## Finding the pressure that gives MoP (WC type) a chosen density

I tried to determine the pressure at which MoP (WC type) reaches a density of 7.36 g/cm³, allowing a deviation of 0.01 g/cm³. All runs were done with SevenNet-0 in SevenNet. My calculations are limited to the settings 0, 1.5, 3 and 4.5 GPa.

I started at 3 GPa and got 7.31 g/cm³. The value so far was too low. Since pressure raises the density, I moved to 4.5 GPa, which gave 7.36 g/cm³. That is close enough to the target of 7.36 g/cm³, and the search ended after two runs.